## Finding a crystal with a target maximum zone-centre phonon frequency without LO shift among crystals of three elements

The task is to find which of 9 crystals of three elements reaches a maximum zone-centre phonon frequency without LO shift of 267 cm⁻¹ ±20 cm⁻¹. Candidates are run one by one with PBEsol in the unnamed code. Here are the candidates with their volume per atom, taken from earlier calculations:

\begin{tabular}{lr}
\hline
candidate & volume per atom (Å³) \\
\hline
Ge2SnN4 (Cc) & 12.4 \\
Co2Ni3Si10 (I4/mmm) & 12.7 \\
Hf3MoN4 (P-6m2) & 11.0 \\
W2MoC3 (P-6m2) & 10.2 \\
SrCuP (P6\_3/mmc) & 20.1 \\
TaWSi2 (P-6m2) & 15.2 \\
Cu4AgSn (C2) & 13.9 \\
Mg2PtSn (P6\_3/mmc) & 19.3 \\
SrZrC4 (C2/m) & 13.7 \\
\hline
\end{tabular}

Among crystals of three elements, those with a larger volume per atom have mostly had a lower maximum zone-centre phonon frequency without LO shift in earlier results. That guides which candidate to try.

The first candidate is TaWSi2, with a maximum zone-centre phonon frequency without LO shift of 424 cm⁻¹. Since the value is too high, the next candidate is Mg2PtSn, whose volume per atom is larger (19.3 Å³). Result: 303 cm⁻¹. Too high. A larger volume per atom should help, so SrCuP (20.1 Å³) comes next and yields 275 cm⁻¹. That is the one, so no further candidates need to be checked.